# Finding the thickness of a film with (10-10) faces that gives MgTe (wurtzite) a chosen electron affinity

Calculations with LDA in GPAW are used to find the thickness of a film with (10-10) faces at which the electron affinity of MgTe (wurtzite) comes to 3.76 eV, within 0.02 eV. The structures themselves come from an earlier relaxation with PBE. The available runs cover 4, 8, 12 and 16 Å and nothing in between.

At 16 Å, the first calculation yields 3.81 eV.

An extreme setting was tried first, and the result was too high. The settings on the far side of it do not exist, so the search turns to 12 Å. This run gives 3.77 eV. This result falls inside the tolerance, and the search stops here.